Which biaxial strain in the (001) plane brings the strain normal to the plane of ScAs (rock salt) to -0.73 % within 0.07 %? Runs with PBEsol in the unnamed code answer this. The search is limited to -2.4, -1.2, +1.2 and +2.4 %. Runs at other settings are not possible.

First run: -2.4 %, giving 0.73 %. So far the result is too high. We know that a crystal that is stretched in a plane usually gets thinner across it. This points to +1.2 %, which gives -0.35 %. A straight line through the last two runs reaches the target near +2.5 %. The closest available setting is +2.4 %, which gives -0.69 %. The value is close enough. The search ends after three runs.